The question was which of 10 tin-doped crystals had a substitution energy of 6.887 eV, within 0.200 eV. The substitution energy was calculated with PET-OMat-S in UPET, one candidate at a time.

Earlier calculations had already given the distance to the site's neighbours for every candidate. These values are collected below.

| candidate | crystal structure | defect | mean distance to neighbours (Å) |
|---|---|---|---|
| Sc5In2N7 | Immm | Sn-doped, cell of 28 atoms | 2.261 |
| LaAlO3 | Imma | Sn-doped, cell of 40 atoms | 2.039 |
| ZnCu2SiTe4 | I-42m | Sn-doped, cell of 32 atoms | 2.806 |
| Al3Sb2As | P3m1 | Sn-doped, cell of 24 atoms | 2.786 |
| Ti2NbAl9 | C2/m | Sn-doped, cell of 24 atoms | 2.897 |
| Zr2Ti3N5 | R-3m | Sn-doped, cell of 40 atoms | 2.192 |
| FeSi | CsCl type | Sn-doped, cell of 32 atoms | 2.491 |
| Sc2Si2O7 | Fd-3m | Sn-doped, cell of 44 atoms | 2.116 |
| Ga5InAs3P3 | Pm | Sn-doped, cell of 24 atoms | 2.603 |
| SiS2 | I-42d | Sn-doped, cell of 48 atoms | 2.425 |

Among tin-doped crystals, a larger distance to the site's neighbours had mostly gone with a lower substitution energy in earlier results. The choice of candidates followed this trend.

The search began with Sn-doped Ti2NbAl9, which gave 0.863 eV. This was too low, so a crystal with a smaller distance to the site's neighbours was taken next: Sn-doped Zr2Ti3N5, whose distance to the site's neighbours was 2.192 Å. It gave 6.344 eV. A straight line through the last two results put the target at a distance to the site's neighbours of about 2.122 Å. Of the candidates left, Sn-doped Sc2Si2O7 came nearest, at 2.116 Å, and it gave 6.952 eV. With this, the crystal in question had been found, and the search concluded.